## The biaxial strain in the (001) plane at which CoNiSi2 (Pmc2_1) reaches a target mean nearest-neighbour distance

At which biaxial strain in the (001) plane does the mean nearest-neighbour distance of CoNiSi2 (Pmc2_1) come to 2.2614 Å, within 0.0005 Å? Calculations with r2SCAN in VASP 6.6.1 are used to answer this. Calculations are available only at the following settings: -1, -0.5, 0, +0.5 and +1 %.

At 0 %, the first run yields 2.2588 Å. As the result to date is too low, and because stretching a crystal usually moves its atoms apart, the search moves to +1 %. This gives 2.2645 Å. Drawing a straight line through the last two results gives about +0.46 % for the target. The run is made at +0.5 %, the nearest available setting, and yields 2.2616 Å. That is close enough to 2.2614 Å, and no further runs are made. In total three runs were needed.